For HfTiV2O8 (Pm), we look for the biaxial strain in the (001) plane that brings the density to 3.859 g/cm³, allowing a tolerance of 0.005 g/cm³. Each run is a PBEsol calculation in VASP 6.6.1. Keep in mind that runs are possible at -3, -2, -1 and 0 % and at no other settings.

We start with 0 % and obtain 3.801 g/cm³.

We know that stretching a crystal usually lowers its density. With the current value too low, this points to -2 % as the next setting, and the run there gives 3.860 g/cm³. The result is within the tolerance of the target value, so no further runs are needed. In total the search took two runs.